Choice of biaxial strain in the (0001) plane for a required band gap in WMoSeS3 (R3m)

This memo tracks a search on WMoSeS3 (R3m). The biaxial strain in the (0001) plane is varied until the band gap is 0.39 eV within 0.03 eV. All runs use rev-vdW-DF2 in VASP 6.6.1. Results can be obtained only for -3, -1.5, 0 and +1.5 %.

Start at −1.5 %. Result: 0.87 eV. Too high. The direction is not yet known. A probe at 0 % gives 0.68 eV.

A straight line through the last two runs reaches the target at about +2.3 %. The nearest available setting is +1.5 %. It gives 0.38 eV. The target was 0.39 eV. This result is within the tolerance, so the search stops.